Reaching a target volume per atom in LaYO3 (P3m1) by varying the strain along [0001] under uniaxial stress

At which strain along [0001] under uniaxial stress does the volume per atom of LaYO3 (P3m1) come to 14.70 Å³, within 0.01 Å³? This is determined here by calculations with vdW-DF-C09, carried out in SIESTA. Runs can be performed at -0.5, 0, +0.5 and +1 %, and at no settings in between.

A first calculation at -0.5 % returns 14.66 Å³. At this point the result is too low. It is known that stretching a crystal usually gives it more volume. This points the search toward 0 %, where the value is 14.70 Å³. The value is close enough to the target, and the search ends after two runs.